We sought, among 11 crystals of space group Pm-3, a crystal with a minimum optical phonon frequency of 119.77 cm⁻¹ to within 2.00 cm⁻¹. Candidates were calculated one after another with PET-OMAD-S using UPET 0.3.1. The following table gives the mean nearest-neighbour distance of the candidates, taken from earlier calculations.

| candidate | mean nearest-neighbour distance (Å) |
|---|---|
| PtRhMo6 | 2.54 |
| V6SiAs | 2.38 |
| AgPtMo6 | 2.56 |
| GaMo6As | 2.53 |
| InMo6As | 2.53 |
| Nb6AlAs | 2.63 |
| PtMo6Si | 2.47 |
| Mo6SnPb | 2.59 |
| TaW7 | 2.60 |
| GaMo6Sb | 2.53 |
| Nb6AlP | 2.59 |

For crystals of space group Pm-3, earlier results indicate that the minimum optical phonon frequency is mostly lower where the mean nearest-neighbour distance is larger. The search made use of this relation.

The calculation for AgPtMo6, taken first, gives 88.27 cm⁻¹.

With the value below the target, the search moved to PtMo6Si, a crystal with a smaller mean nearest-neighbour distance (2.47 Å), which gives 119.59 cm⁻¹.

As this value matches the target within the tolerance, the search ends with this crystal, after two runs in total.